## Share of In replaced by Ga needed for ScInN2 (P3m1) to reach a target volume per atom

At which share of In replaced by Ga does the volume per atom of ScInN2 (P3m1) come to 13.5 Å³, within 0.1 Å³? PBEsol calculations in the unnamed code were used to find out. Runs were possible only at 0, 33.3, 66.7 and 100 %.

A first calculation at 100 % returned 12.7 Å³. Since the first run was already at the limit of the range and gave too low a value, the remaining settings all lay in one direction. 33.3 % was selected next. Result: 14.0 Å³. The last two runs, joined by a straight line, indicated about 59 %. At 66.7 %, the closest available, the result was 13.4 Å³. That value lay within the tolerance, and the search was closed.